This section determines the pressure that brings the lattice parameter b of FeCo2Te4 (C2/m) to 3.9065 Å within 0.0050 Å. The calculations use MACE-MPA-0 in MACE 0.3.16. The calculations cover only the settings 0, 2.5, 5 and 10 GPa.

We begin at 10 GPa and obtain 3.7994 Å. The value so far is too low. Since pressure usually shortens the lattice parameters, the next run moves to 5 GPa, which gives 3.8474 Å. A straight line through the two latest runs meets the target near -1.2 GPa. The closest setting on offer is 0 GPa. It returns 3.9063 Å. The value falls within the tolerance, which concludes the search.